This search covers 9 crystals that contain indium. The target is a transverse speed of sound of 1.96 km/s, with a tolerance of 0.05 km/s, and I calculate the candidates singly with PBEsol in the unnamed code.

Here are the known values of the mean nearest-neighbour distance for the candidates, taken from earlier calculations.

```
candidate    structure  mean nearest-neighbour distance (Å)
In2BAsP2            Cm                               2.1976
InBi       zinc blende                               2.9102
TiIn3C3       P6_3/mmc                               2.2513
GaIn6P7             R3                               2.4775
LuIn3C3       P6_3/mmc                               2.2886
AlInIr6         P4/mmm                               2.6988
Ba3InO           Pm-3m                               2.9329
ScIn3C3       P6_3/mmc                               2.2649
In4Sb3P          P-43m                               2.6822
```

Earlier results for crystals that contain indium show that those with a larger mean nearest-neighbour distance mostly have a lower transverse speed of sound, and I used this to guide my choice.

Starting with InBi, I get 1.43 km/s for the transverse speed of sound. Since the result is too low, I moved to In4Sb3P, whose mean nearest-neighbour distance is smaller at 2.6822 Å. The result is 1.96 km/s. This crystal is the one that matches the target of 1.96 km/s, so the search is complete.